Among 12 crystals of three elements, one with an effective electron mass of 0.17 mₑ within 0.04 mₑ is sought. The calculations use PBE in SIESTA, one candidate at a time. The crystal structures used here had been relaxed beforehand with PBEsol.

From earlier calculations, minimum direct gap is already known for each candidate:

```
candidate          minimum direct gap (eV)
AlGa2As3 (I-4m2)                     0.912
LiAlO2 (P4_12_12)                    4.727
Ga5BP6 (Cm)                          1.615
Cs5Br4Cl (I4/m)                      4.606
Mg2ZrO4 (Imma)                       3.881
LaScO3 (Pnma)                        3.968
Zn3PbS4 (R3m)                        1.243
InAlSb2 (F-43m)                      0.671
PbZrO3 (Pnma)                        2.663
Cs4PdPt (R-3m)                       0.936
NaInS2 (I-42d)                       2.173
CdSnO3 (R32)                         0.643
```

Guiding the choice is a rule from earlier results for crystals of three elements: a larger minimum direct gap mostly comes with a larger effective electron mass. Starting with PbZrO3, the calculation gives 0.40 mₑ. Too high. Next is Ga5BP6, whose minimum direct gap of 1.615 eV is smaller, with a result of 0.31 mₑ. Since the result is too high, Cs4PdPt is chosen next for its smaller minimum direct gap of 0.936 eV, and it gives 0.53 mₑ. That is further from the target than before, so the minimum direct gap of Cs4PdPt did not predict it well. The search continues. Since the result is above the target, CdSnO3 is chosen next for its smaller minimum direct gap of 0.643 eV. Its result is 0.15 mₑ. This crystal is the one that was looked for, and the search ends here.